### A chosen minimum direct gap sought among sheets that contain indium

Calculations with r2SCAN+D3(BJ) in the unnamed plane-wave code, one candidate at a time, look for a minimum direct gap of 1.66 eV within 0.04 eV among 16 sheets that contain indium.

Known mean nearest-neighbour distances of the candidates, taken from earlier calculations, are listed below.

```
candidate                     form  mean nearest-neighbour distance (Å)
GaInTeSe                  2 layers                                 2.63
InSbSe3               single layer                                 2.76
Ga4In2SeS5            single layer                                 2.39
InBiTe3               single layer                                 3.00
GaIn3Se3S             single layer                                 2.52
Ga3In3TeSe5           single layer                                 2.52
AlIn3Se4                  2 layers                                 2.54
GaIn5Se6                  2 layers                                 2.59
GaInS2                    2 layers                                 2.43
InTe          parallel, Te over Te                                 2.81
GaIn2Se3                  2 layers                                 2.51
Ga3In3Te4Se2          single layer                                 2.61
InSbS                 single layer                                 2.62
InGeTe3               single layer                                 2.63
InS                       3 layers                                 2.52
In2TeSe                   2 layers                                 2.74
```

Earlier results for sheets that contain indium show that a larger mean nearest-neighbour distance mostly goes with a smaller minimum direct gap. This guides the choice of candidates.

First candidate: InGeTe3, 1.33 eV. Since the result falls short, the next pick has a smaller mean nearest-neighbour distance: GaIn2Se3 at 2.51 Å, yielding 1.68 eV. Close enough to 1.66 eV, so this is the crystal sought.